The search here runs through 10 crystals that contain aluminium, looking for a band gap of 6.5 eV within 0.3 eV. Each candidate is calculated in turn with G0W0@PBEsol, using VASP. The structures themselves come from an earlier relaxation with PBEsol. The mean atomic mass of every candidate is already known and is listed below.

```
candidate         mean atomic mass (u)
AlInAsP (P3m1)                      62
LaAlO3 (P3m1)                       43
AlGaO3 (R32)                        29
ScAl3O6 (R3)                        22
Al2GaN3 (P-3m1)                     28
Al2InSb3 (I-4m2)                    89
AlGaO3 (R-3)                        29
Li2AlPt (F-43m)                     59
VAlO4 (I4_1/a)                      24
Al2O3 (R-3)                         20
```

Earlier results for crystals that contain aluminium show that those with a higher mean atomic mass mostly have a smaller band gap, which helps guide the choice. The first candidate is Al2InSb3, and its band gap comes out as 1.4 eV. To bring the value up, a crystal with a lower mean atomic mass is chosen: LaAlO3, at 43 u. It gives 3.8 eV. Below the target, then. Next in line is ScAl3O6, chosen for its lower mean atomic mass of 22 u, and it gives 7.9 eV. Too high, then. Next is AlGaO3 (R32), whose mean atomic mass of 29 u is higher, and it yields 6.3 eV. This crystal fits, and the search ends here.